Searching crystals that contain aluminium for a chosen Young's modulus

The question is which of 12 crystals that contain aluminium has a Young's modulus of 286.9 GPa, within 10.0 GPa. We calculate the Young's modulus one candidate at a time, with PBEsol in the unnamed code.

Earlier calculations give the volume per atom of each candidate, as listed below.

```json
[
  {"candidate": "Al14NiPt (Cmmm)", "volume per atom (Å³)": 15.220},
  {"candidate": "Al2WMo5 (P-4m2)", "volume per atom (Å³)": 14.942},
  {"candidate": "AlWC2 (P-6m2)", "volume per atom (Å³)": 11.445},
  {"candidate": "AlCuAg2 (P3m1)", "volume per atom (Å³)": 15.079},
  {"candidate": "LaYAl2O6 (P4/mmm)", "volume per atom (Å³)": 10.331},
  {"candidate": "NbAlO4 (Pbcn)", "volume per atom (Å³)": 10.021},
  {"candidate": "Al4GaAs5 (R3m)", "volume per atom (Å³)": 22.810},
  {"candidate": "TaAlNiIr (P4mm)", "volume per atom (Å³)": 13.690},
  {"candidate": "AlPO4 (I-4)", "volume per atom (Å³)": 15.652},
  {"candidate": "Y2Sc5AlN8 (P4/mmm)", "volume per atom (Å³)": 11.717},
  {"candidate": "Ta2Al3C4 (P6_3/mmc)", "volume per atom (Å³)": 11.054},
  {"candidate": "InAlSb2 (I-42d)", "volume per atom (Å³)": 31.697}
]
```

In earlier results for crystals that contain aluminium, the volume per atom and the Young's modulus mostly move in opposite directions: a larger volume per atom tends to come with a lower Young's modulus. This informs which candidate we take.

The search begins with Ta2Al3C4, whose Young's modulus turns out to be 378.2 GPa. Too high. The next candidate, Al14NiPt, has a larger volume per atom of 15.220 Å³ and gives 133.7 GPa. The straight line through the two most recent results meets the target at a volume per atom near 12.610 Å³. So Y2Sc5AlN8 is next, at 11.717 Å³, and it gives 349.7 GPa. Treating the last two results as lying on a straight line, we expect the target near a volume per atom of 12.735 Å³. We take TaAlNiIr, whose volume per atom of 13.690 Å³ is closest, and get 291.5 GPa. This crystal satisfies the requirement, and we can stop after four runs.